### Matching a target elastic constant C11 within a set of crystals that contain barium

Which of 14 crystals that contain barium has an elastic constant C11 of 95.7 GPa, to within 9.0 GPa? To answer this, the elastic constant C11 is calculated candidate by candidate with PET-OMat-S, using UPET. Earlier calculations provide the mean nearest-neighbour distance for every candidate, and these values are collected in the table below.

| candidate | structure | mean nearest-neighbour distance (Å) |
|---|---|---|
| Ba2TaSbO6 | P4/mmm | 2.25 |
| BaNiS3 | P6_3/mmc | 2.49 |
| BaCaLi2Bi2 | P-3m1 | 3.09 |
| BaPd2Sb2 | P4/mmm | 2.91 |
| BaCaMo2O8 | I-4 | 1.93 |
| BaZrNi10 | P6/mmm | 2.48 |
| Ba2NbAlO6 | P4/mmm | 2.16 |
| Ba2MgS3 | P-3m1 | 2.98 |
| BaSrMg4 | P6_3mc | 3.41 |
| BaGa4Ag3 | P4/mmm | 2.82 |
| BaZn2Ni | R3m | 2.68 |
| BaCu2S2 | I4/mmm | 2.58 |
| Ba2ZrHfO6 | P4/mmm | 2.28 |
| Ba2NiB6O12 | R-3 | 1.53 |

The choice of candidate follows a trend seen in earlier results for crystals that contain barium: where the mean nearest-neighbour distance is larger, the elastic constant C11 is mostly lower.

The calculation for BaZrNi10, the first candidate, yields 203.5 GPa.

The result is above the target, so we continue with BaCaLi2Bi2, a candidate with a larger mean nearest-neighbour distance (3.09 Å), and obtain 64.8 GPa.

From the last two results on a straight line, the target lies at about 2.95 Å in mean nearest-neighbour distance. The run on Ba2MgS3 (2.98 Å) gives 65.0 GPa.

The result is below the target, so we continue with BaGa4Ag3, a candidate with a smaller mean nearest-neighbour distance (2.82 Å), and obtain 85.7 GPa.

By a straight line through the last two results, the target lies near a mean nearest-neighbour distance of 2.74 Å. BaZn2Ni comes closest among the rest (2.68 Å) and gives 90.0 GPa.

The crystal therefore matches the target within the tolerance and is the one the search was looking for.